The question here concerns WSnO4 (Pnna): for what biaxial strain in the (100) plane is its mean nearest-neighbour distance equal to 1.9138 Å, within 0.0008 Å? I address it with PBEsol, as implemented in VASP 6.6.1. The available data are limited to the settings -1, 0, +1 and +2 %.

I started the search at 0 %, where the value comes out as 1.9117 Å. It is known that stretching a crystal usually moves its atoms apart. With the current value too low, this points me towards +1 %, where the result is 1.9157 Å. The search ends without a setting that satisfies the tolerance. I find the target of 1.9138 Å enclosed by the results of the neighbouring settings 0 % and +1 %, yet both miss it by too much. The closest result is 1.9157 Å, for +1 %. Interpolating linearly between the two, I estimate that the target would be reached at about +0.5 %.